The question is which of the 15 crystals that contain vanadium reaches a volume per atom of 9.7 Å³ within 0.2 Å³. Each candidate gets its own calculation with PET-OMat-S in UPET 0.3.1. Known beforehand is the mean atomic mass of every candidate:

```json
[
  {"candidate": "VAlO3", "structure": "cubic perovskite", "mean atomic mass (u)": 25.2},
  {"candidate": "V2Cu3Ir3", "structure": "P-4m2", "mean atomic mass (u)": 108.6},
  {"candidate": "Nb3VP4", "structure": "Pmm2", "mean atomic mass (u)": 56.7},
  {"candidate": "Ta2VWN4", "structure": "P3m1", "mean atomic mass (u)": 81.6},
  {"candidate": "V2Cd2O7", "structure": "C2/m", "mean atomic mass (u)": 39.9},
  {"candidate": "VCo2Si", "structure": "Heusler", "mean atomic mass (u)": 49.2},
  {"candidate": "Hf3VO8", "structure": "Amm2", "mean atomic mass (u)": 59.5},
  {"candidate": "TiV2W", "structure": "Heusler", "mean atomic mass (u)": 83.4},
  {"candidate": "VReSi4", "structure": "C2/m", "mean atomic mass (u)": 58.2},
  {"candidate": "K3TaV2O9", "structure": "P4/mmm", "mean atomic mass (u)": 36.3},
  {"candidate": "ZrTi2V2N5", "structure": "Immm", "mean atomic mass (u)": 35.9},
  {"candidate": "Ta2V3Mo3", "structure": "Pmm2", "mean atomic mass (u)": 100.3},
  {"candidate": "V8N5", "structure": "Cmmm", "mean atomic mass (u)": 36.7},
  {"candidate": "VAlC2", "structure": "R-3m", "mean atomic mass (u)": 25.5},
  {"candidate": "Hf2TiVO8", "structure": "Pmm2", "mean atomic mass (u)": 48.6}
]
```

Earlier results on crystals that contain vanadium give a trend. Where the mean atomic mass is higher, the volume per atom is mostly larger. The choice of candidate follows it.

The search starts with TiV2W, whose volume per atom is 14.9 Å³. Since this exceeds the target, the search moves to a lower mean atomic mass. VAlO3 has 25.2 u and gives 9.7 Å³. This is the crystal sought. The search took two runs.